**The strain along [001] under uniaxial stress at which ZrHf3O8 (Pmm2) reaches a given density**

The runs below search for the strain along [001] under uniaxial stress that gives ZrHf3O8 (Pmm2) a density of 9.286 g/cm³, allowing 0.007 g/cm³ either way. They were done with PET-MAD-S 1.6 in UPET. Calculations exist at -1, -0.5, 0, +0.5 and +1 %. Settings in between were not run.

Starting at 0 %, the calculation gives 9.362 g/cm³.

So far the value is too high. It is known that stretching a crystal usually lowers its density. This points to +0.5 % as the next setting, and the run there gives 9.323 g/cm³.

From a straight line through the last two points, the target lies at about +0.97 %. The run at +1 %, which is closest to that, gives 9.287 g/cm³.

The result is within the tolerance, so the search stops here.